A search among crystals that contain tantalum for a chosen bulk modulus

Goal: a bulk modulus of 271.4 GPa, to within 7.0 GPa. The candidates are 10 crystals that contain tantalum. PET-OMat-S calculations in UPET are run for one at a time. From earlier calculations, we already have the formation energy for each candidate:

```
candidate	formation energy (eV/atom)
Ta5VC2N4 (Cm)	-0.882
HfTa2Si4Ge2 (C222)	-0.393
HfTa2C3 (C2/m)	-0.800
Ta4NbCrC4 (C2/m)	-0.451
Ta3AlNi8 (R3m)	-0.284
TaNb7N8 (P-6m2)	-1.079
TaW (CsCl type)	-0.090
Zr2TaN3 (I4/mmm)	-1.508
TaAl5Si2C4 (P-3m1)	0.036
TaAg3Te2S2 (Cmm2)	-0.400
```

Among crystals that contain tantalum, a higher formation energy mostly goes with a lower bulk modulus. Earlier results show this. We use it to pick the next candidate.

1. We start with HfTa2Si4Ge2. The result is 159.6 GPa.
2. Too low. We move to a lower formation energy and pick Ta5VC2N4 (-0.882 eV/atom). The result is 292.5 GPa.
3. Linear estimate: formation energy near -0.804 eV/atom. Of the remaining crystals, HfTa2C3 is closest (-0.800 eV/atom). The calculation gives 285.6 GPa.
4. Too high. We move to a higher formation energy and pick Ta4NbCrC4 (-0.451 eV/atom). The result is 243.0 GPa.

The search ends here without a match. From the results so far and the rule behind the search, the wanted crystal should have a formation energy between -0.800 eV/atom and -0.451 eV/atom. None of the untried candidates falls in that range. The closest result came from HfTa2C3, at 285.6 GPa.